Which biaxial strain in the (0001) plane brings the strain normal to the plane of Ga2O3 (R-3c) to −0.957 %, give or take 0.100 %? The answer comes from MACE-MPA-0 calculations in MACE 0.3.16. The data set covers -1.6, -0.8, +0.8 and +1.6 % and no intermediate settings.

At −1.6 %, the starting run gives 1.252 %. It is known that a crystal that is stretched in a plane usually gets thinner across it. With the current value too high, the next setting is +0.8 %, and it gives −0.593 %.

Drawing a straight line through the last two results puts the target near +1.27 %. The closest setting on offer, +1.6 %, gives −1.166 %. No setting meets the tolerance. The target of −0.957 % lies between the results for +0.8 % and +1.6 %, which are neighbouring settings, but neither is close enough. The closer one is +1.6 %, with −1.166 %. A straight line between the two results reaches the target at about +1.31 %.